There are 11 crystals with the cubic perovskite structure to choose from. We look for one with a shear modulus of 148.4 GPa, within 5.0 GPa. The shear modulus is calculated with PBEsol in the unnamed code, one candidate at a time. Earlier calculations give the formation energy of every candidate. These values are listed below.

```
candidate  formation energy (eV/atom)
CsSnF3                        −2.4488
CaTiO3                        −3.1844
NaMgF3                        −3.1903
CsZnF3                        −2.4973
KTaO3                         −2.7377
ZrCdO3                        −2.1505
CsSnI3                        −1.1121
CsSrI3                        −1.8094
YAlO3                         −3.2960
HfSnO3                        −2.4274
CsBaI3                        −1.8113
```

Earlier data on crystals with the cubic perovskite structure help here. In these, the shear modulus is mostly lower where the formation energy is higher. This tells us which candidate to try.

First comes CsSrI3. The calculated shear modulus is 6.6 GPa. The last result is too low. We therefore try YAlO3, whose formation energy of −3.2960 eV/atom is lower. This gives 147.0 GPa. The value agrees with 148.4 GPa within the tolerance. So this crystal is the one we wanted.